Among 10 crystals of space group Pm, one with a volume per atom of 12.3 Å³, within 0.1 Å³, is to be found. Candidates are calculated one by one with PBEsol in Quantum ESPRESSO 7.5.

To guide the search, we use the mean atomic mass of each candidate, which is already available:

```
candidate   mean atomic mass (u)
FeCo2PtB4                  51.50
Ti3TaSi3Ge                 60.18
Al5NiCuRu3                 56.04
Si2Ge3SnN8                 36.06
CoNi3Si3Ge                 48.99
NiPt3Si3Ge                100.10
Pt3Ir5WMo7                150.11
Ni3PtGe4                   82.71
TiNiIr2Si4                 75.42
HfTiV2Si4                  55.07
```

Among crystals of space group Pm, a higher mean atomic mass mostly goes with a larger volume per atom, according to earlier results. This helps us choose the next candidate.

For the first candidate, HfTiV2Si4, we obtain a volume per atom of 14.3 Å³. The result is above the target. The next candidate should have a lower mean atomic mass, so we take Si2Ge3SnN8 (36.06 u) and obtain 12.3 Å³. That matches the target of 12.3 Å³, and the search is complete.